**Search among crystals with the wurtzite structure for a target minimum direct gap**

rev-vdW-DF2 calculations in VASP are run one candidate at a time to find which of 12 crystals with the wurtzite structure has a minimum direct gap of 1.304 eV, within 0.200 eV.

For the candidates, earlier calculations provide the volume per atom listed here.

```
candidate  volume per atom (Å³)
BP                        11.69
GeTe                      34.20
BeS                       14.40
BeSe                      17.23
CdSe                      29.14
CdTe                      35.41
SnO                       20.14
BN                         5.94
SnSe                      34.20
GaN                       11.57
GeS                       25.24
SiC                       10.45
```

Guiding the choice here is a trend from earlier results for crystals with the wurtzite structure, in which a larger volume per atom mostly comes with a smaller minimum direct gap. BN is the first candidate. Its minimum direct gap is 8.280 eV. CdTe follows, as its volume per atom of 35.41 Å³ is larger and the last result was too high. The result is 0.534 eV. Since the result is too low, GeTe is chosen for its smaller volume per atom (34.20 Å³). It gives 0.974 eV. Too low. Next comes CdSe, whose volume per atom is smaller at 29.14 Å³, and it gives 0.425 eV. With CdSe, the result moved away from the target, against expectation from volume per atom. Other factors play a part, and the search goes on. GeS follows, as its volume per atom of 25.24 Å³ is smaller and the last result was too low. The result is 1.376 eV. With the target of 1.304 eV met within the tolerance, this crystal is the one that was looked for.